Goal: find the strain along [0001] under uniaxial stress that brings the c-axis Drude plasma energy of LaAl2Ge2 (P-3m1) to 2.00 eV, give or take 0.02 eV. Method: PBEsol, code: VASP 6.6.1. Calculations can be done at -2, -1, 0, +1 and +2 %, and at no other setting.

At 0 % the result is 2.10 eV. Too high, but one point says nothing about the direction. A second run at +2 % gives 2.31 eV.

A linear estimate from the last two runs points to about -1.0 %. We run at the closest available setting, -1 %, and get 2.00 eV. That meets the target of 2.00 eV within the tolerance, so no further runs are needed.